Our task is to find the share of Si replaced by C that brings the bulk modulus of Si (diamond) to 339.1 GPa, within 20.0 GPa. Each trial is a calculation with PBE, run in VASP 6.6.1. Not every setting can be computed. The runs are limited to 0, 12.5, 62.5, 87.5 and 100 %.

The search begins at 12.5 %, and this run gives 104.4 GPa.

Too low. Since one run gives no direction, the next run is at 87.5 %, and it yields 334.0 GPa. This is within the tolerance of the target, so the search ends after two runs.